Among 13 crystals that contain barium, we seek one with a Debye temperature of 311.7 K to within 8.0 K, calculating the Debye temperature with MACE-MPA-0+D3(BJ) in MACE for one candidate at a time.

The candidates are listed below together with their volume per atom, as obtained in earlier calculations.

\begin{tabular}{lrr}
\hline
candidate & structure & volume per atom (Å³) \\
\hline
Ba2Zr3HfSn2O12 & Cm & 14.966 \\
BaTiO3 & cubic perovskite & 12.861 \\
BaHfP2O8 & P-3m1 & 15.245 \\
BaCaZr2O6 & Fm-3m & 14.681 \\
Ba2YNbO6 & P4/mmm & 15.453 \\
Ba3HfTi2O9 & P-3m1 & 13.427 \\
Ba2ZrHf3Sn2O12 & Cm & 14.717 \\
BaSr2Ti4PbO12 & P4/mmm & 12.305 \\
Ba3ZrSn2O9 & Cmmm & 14.645 \\
Ba3Pb2O7 & I4/mmm & 17.231 \\
Ba2Ti3PbO9 & P-3m1 & 12.689 \\
BaSrHfTiO6 & Pmmm & 13.357 \\
Ba2SrZrTi2O9 & P-3m1 & 13.319 \\
\hline
\end{tabular}

Previous results for crystals that contain barium reveal an inverse correlation: those with a larger volume per atom mostly exhibit a lower Debye temperature. This informs the order of evaluation. The search starts with BaSrHfTiO6, yielding 540.3 K. With the value too high, a larger volume per atom is sought, and Ba3Pb2O7 (17.231 Å³) is selected. It returns 313.9 K. As this matches the target within the tolerance, the crystal sought has been found and the search terminates.